The target is an effective hole mass of 0.397 mₑ, within 0.010 mₑ, among 9 crystals that contain selenium. The effective hole mass is obtained for one candidate at a time from r2SCAN calculations in the unnamed code.

The minimum direct gap of each candidate is known from earlier calculations and is listed below.

```
candidate    structure  minimum direct gap (eV)
Cd3Hg2SeS4       I-4m2                     0.50
Cd6TeSe5          P3m1                     0.50
Mg2SnSe3          Immm                     1.23
Zn3CdSeS3         P3m1                     1.88
Mg6SeS5          P-62m                     3.87
YInTeSe           Ima2                     0.81
Ca5SeS4           C2/m                     3.13
Zn3Hg2Se5         Imm2                     0.60
MgZn3Pb2Se6       P31m                     1.03
```

The choice is guided by earlier results for crystals that contain selenium, in which those with a larger minimum direct gap mostly also have a larger effective hole mass. The first crystal calculated is Zn3Hg2Se5, with the result 0.166 mₑ. With the value too low, Zn3CdSeS3 is chosen next for its larger minimum direct gap of 1.88 eV. Its result is 0.401 mₑ. The result matches the target of 0.397 mₑ, so this is the crystal that was looked for.